The aim is to find, among 11 crystals of space group R3m, a crystal with a longitudinal speed of sound of 7.474 km/s, allowing 0.200 km/s. Calculations with MACE-MPA-0 in MACE are done for one candidate after another. As a starting point, the following table gives the mean nearest-neighbour distance of each candidate, taken from earlier calculations.

| candidate | mean nearest-neighbour distance (Å) |
|---|---|
| GeSnC3 | 1.93 |
| TiSiC2 | 1.93 |
| Si9Sn5 | 2.50 |
| B12SbP | 1.81 |
| Ti5AlRuC3 | 2.24 |
| Ga3In2N5 | 2.01 |
| Ti2TaNbCo8 | 2.49 |
| MgCuO2 | 1.97 |
| Cd2Hg2SeS3 | 2.60 |
| Ga7As3P4 | 2.41 |
| CdSnTeS | 2.89 |

Within crystals of space group R3m, earlier results link a larger mean nearest-neighbour distance to a lower longitudinal speed of sound in most cases, which offers a guide for the search. Starting with B12SbP, we obtain a longitudinal speed of sound of 9.813 km/s. This is too high, so a crystal with a larger mean nearest-neighbour distance is chosen next: Ti5AlRuC3, with a mean nearest-neighbour distance of 2.24 Å. It gives 7.389 km/s. Since this result falls within the tolerance, this is the crystal that was sought, found after two runs.